The aim is to identify, among 15 crystals that contain tin, one with a minimum direct gap of 1.224 eV (within 0.100 eV), calculating candidates one after another with LDA in CP2K.

Earlier calculations provide the mean nearest-neighbour distance of each candidate, as given in the table below.

| candidate | structure | mean nearest-neighbour distance (Å) |
|---|---|---|
| Cs2SnCl6 | Fm-3m | 2.684 |
| SnPbSeC | R3m | 2.387 |
| Si9Sn | I-4 | 2.354 |
| Mg2SiSnN4 | I-4 | 1.871 |
| Si3Sn | P-4m2 | 2.410 |
| Cd2Sn3O8 | C2/m | 2.065 |
| CaSnO3 | R-3 | 2.080 |
| SnPb3Te4 | Cmmm | 3.152 |
| Si5SnC6 | P31m | 1.889 |
| SnO2 | Pbcn | 2.011 |
| Al2SnPbO6 | I-42m | 1.976 |
| SnSeS | P-3m1 | 2.629 |
| GeSnSeS | R3m | 2.692 |
| Si4SnC5 | P3m1 | 1.883 |
| Si7Sn | Pmm2 | 2.357 |

Earlier results for crystals that contain tin show that those with a larger mean nearest-neighbour distance mostly have a smaller minimum direct gap. This trend guided the choice of candidates.

1. The first candidate is SnPbSeC, with a calculated minimum direct gap of 0.778 eV.
2. Below target. Next is Si9Sn, chosen for its smaller mean nearest-neighbour distance (2.354 Å), with the result 1.170 eV.

This crystal is therefore the one sought, and the search ends here.